The task is to find, among 16 crystals of space group P2, one whose shear modulus is 36 GPa within 5 GPa. The shear modulus comes from PET-MAD-S 1.6 calculations in UPET, run for one candidate at a time.

Earlier calculations give the formation energy for every candidate, listed below.

| candidate | formation energy (eV/atom) |
|---|---|
| ZrTiTa4Si12 | -0.4819 |
| TaNbMoSi6 | -0.4567 |
| Zr2Hf2CN2 | -1.5063 |
| TiVMoSi6 | -0.4673 |
| AuPdSn6Bi2 | -0.0299 |
| Si10GeSn5 | 0.1329 |
| ZrTiNb4Si12 | -0.5248 |
| ZrHfTiWSi8 | -0.4061 |
| Ta2SiGe2PbC2 | 0.3954 |
| NbVMoSi6 | -0.4552 |
| TaNbGe4 | -0.2615 |
| Si4GeSn3 | 0.1409 |
| HfVMoSi6 | -0.3993 |
| ZrWGe4 | -0.1772 |
| HfTiMoSi6 | -0.4376 |
| TaNbSi4 | -0.4983 |

In earlier results for crystals of space group P2, the formation energy and the shear modulus mostly move in opposite directions. A higher formation energy therefore points to a lower shear modulus, and that guides the choice. For TaNbGe4, the first candidate, the result is 115 GPa. Too high. The next candidate is Ta2SiGe2PbC2, whose formation energy is higher at 0.3954 eV/atom, and it gives 26 GPa. A linear estimate from the last two points places the target near a formation energy of 0.3216 eV/atom. The nearest candidate left is Si4GeSn3 (0.1409 eV/atom), which gives 35 GPa. The value is acceptably close to 36 GPa, which makes this crystal the answer.